Which of 12 crystals of space group P4/mmm has a maximum zone-centre phonon frequency without LO shift of 311 cm⁻¹, within 20 cm⁻¹? Candidates are calculated one at a time with PBEsol using the unnamed code.

The following values of the volume per atom were calculated earlier. There is one per candidate.

| candidate | volume per atom (Å³) |
|---|---|
| Y2Sc5InN8 | 12.2 |
| FeNiPt2 | 13.2 |
| Mg2TaPt3 | 15.6 |
| TiAl5AgMo | 15.4 |
| Y2Sc5GaN8 | 11.8 |
| In6Ni | 22.8 |
| Ti3NbN4 | 9.6 |
| Sr6GeSN2 | 25.8 |
| Zr2TiAl | 19.3 |
| Ti3Cu2W | 14.6 |
| Y2Sc5AlN8 | 11.7 |
| Al4CuIr5 | 13.2 |

For crystals of space group P4/mmm, earlier data link volume per atom and maximum zone-centre phonon frequency without LO shift in opposite directions. A larger volume per atom mostly comes with a lower maximum zone-centre phonon frequency without LO shift. The search follows this link.

1. The first crystal tried is Y2Sc5InN8, with a maximum zone-centre phonon frequency without LO shift of 626 cm⁻¹.
2. This lies above the target. Next is Zr2TiAl, whose volume per atom is larger, at 19.3 Å³. Its result is 280 cm⁻¹.
3. The result is below the target. The next candidate should have a smaller volume per atom. That is Mg2TaPt3, at 15.6 Å³, which gives 311 cm⁻¹.

This crystal reaches 311 cm⁻¹ within the tolerance. The search stops here.